The aim here is to find, among 12 crystals that contain lithium, one with a formation energy of -0.923 eV/atom to within 0.090 eV/atom. Each candidate is calculated in turn using PBEsol in the unnamed code. Earlier calculations give the mean nearest-neighbour distance of each candidate, as listed below.

```
candidate          mean nearest-neighbour distance (Å)
LiMg14Ga (Amm2)                                  3.056
LiInTe2 (R-3m)                                   2.971
Li3Sb (P4/mmm)                                   2.930
Li2CoCl4 (Cmmm)                                  2.432
CsLiMoO4 (F-43m)                                 2.027
LiVSe2 (R-3m)                                    2.579
Li2GaInO4 (C2/m)                                 2.045
LiAsSe2 (R-3m)                                   2.697
CaLi2 (P6_3/mmc)                                 3.229
LiOsSi2O6 (Fm-3m)                                2.022
LiAgGe (P6_3/mmc)                                2.666
NaLiNb2O6 (R3)                                   1.962
```

Looking at earlier results for crystals that contain lithium, a larger mean nearest-neighbour distance usually comes with a higher formation energy. The search makes use of this.

First up is NaLiNb2O6, which gives -2.575 eV/atom.

Since the result is below the target, the next candidate should have a larger mean nearest-neighbour distance. We pick Li3Sb (2.930 Å), which gives -0.464 eV/atom.

A linear estimate from the last two results points to a mean nearest-neighbour distance near 2.720 Å. The nearest remaining candidate is LiAsSe2, at 2.697 Å, which yields -0.552 eV/atom.

The last result is too high, which points to a crystal with a smaller mean nearest-neighbour distance. For Li2CoCl4, with 2.432 Å, we get -1.316 eV/atom.

A straight line through the last two results puts the target at a mean nearest-neighbour distance of about 2.568 Å. Of the remaining candidates, LiVSe2 (2.579 Å) comes closest, and it gives -0.877 eV/atom.

It therefore matches the target of -0.923 eV/atom, and the search is complete.